Using PBE in VASP 6.6.1, runs at several settings of biaxial strain in the (110) plane are made until the volume per atom of Mn2InAu (P4/mmm) lies within 0.050 Å³ of 17.780 Å³. Runs can be done only at -2, -1, 0, +1 and +2 %.

Starting at 0 %, the result is 17.281 Å³. The value so far is too low. Since stretching a crystal usually gives it more volume, the next setting is +1 %, which gives 17.528 Å³.

The straight line through the last two points meets the target near +2.0 %. Next, then, is +2 %, with 17.777 Å³. Since this lies within the tolerance of the target value, no further runs are needed.

All runs described above are listed below in the order in which they were made.

| strain (%) | volume per atom (Å³) |
|---|---|
| 0 | 17.281 |
| 1 | 17.528 |
| 2 | 17.777 |